**A screen of crystals of space group P6/mmm for a given density**

Here we have 13 crystals of space group P6/mmm. We want one whose density is 7.48 g/cm³, give or take 0.30 g/cm³. The runs use PET-OMat-S in UPET 0.3.1, one candidate at a time.

The table gives the known mean atomic mass of each candidate.

```
candidate     mean atomic mass (u)
LuCo3B2                         62
LaIr3Si2                       129
Li2Pd                           40
La2Al3Ga3Pd4                    83
NaLaPd10                       102
Ti                              48
BaSi2                           64
DyLuIr6B4                      128
SrCu5                           68
LuCo6Ge6                        74
HfFe6Ge6                        73
YRu3Sn2                        105
ZrFe6Ge6                        66
```

The mean atomic mass helps us here. In earlier results for crystals of space group P6/mmm, crystals with a higher mean atomic mass mostly also had a higher density.

The first candidate is YRu3Sn2. Its density comes out as 8.86 g/cm³. This lies above the target. So we move to a lower mean atomic mass. La2Al3Ga3Pd4 has 83 u and gives 7.32 g/cm³. The result is close enough to 7.48 g/cm³, and the search stops here.